At what pressure does the product of resistivity and mean free path of VB2 (P6/mmm) reach 6.93 ×10⁻¹⁶ Ω m² within 0.01 ×10⁻¹⁶ Ω m²? Runs with PBEsol in the unnamed plane-wave code settle this. Calculations are available only at 0, 5, 10 and 15 GPa, so the answer must be chosen from these settings.

At 15 GPa, the starting point, the result is 6.87 ×10⁻¹⁶ Ω m². The value from the first run, made at a limiting setting, falls below the target. The search therefore continues on the only side left, where 5 GPa gives 7.00 ×10⁻¹⁶ Ω m². A straight line through the last two runs reaches the target near 10.4 GPa. The nearest available setting, 10 GPa, gives 6.93 ×10⁻¹⁶ Ω m². The target of 6.93 ×10⁻¹⁶ Ω m² is thereby reached within the tolerance, after three runs in total.